## Finding the biaxial strain in the (001) plane that gives Si2Pb (C2/m) the mean nearest-neighbour distance we want

The question here is at which biaxial strain in the (001) plane the mean nearest-neighbour distance of Si2Pb (C2/m) reaches 2.480 Å, within 0.001 Å. We'll answer it with PET-OMat-S calculations in UPET. The runs are limited to -1.6, -0.8, 0, +0.8 and +1.6 %, with nothing in between.

Starting at 0 %, we get 2.465 Å. We know that stretching a crystal usually moves its atoms apart. With the current value too low, the sensible next step is +0.8 %, and that gives 2.472 Å. A straight line through the last two runs hits the target at about +1.71 %. The nearest setting we can use is +1.6 %, which gives 2.480 Å. This result meets the target within the tolerance, and with three runs made, we're finished.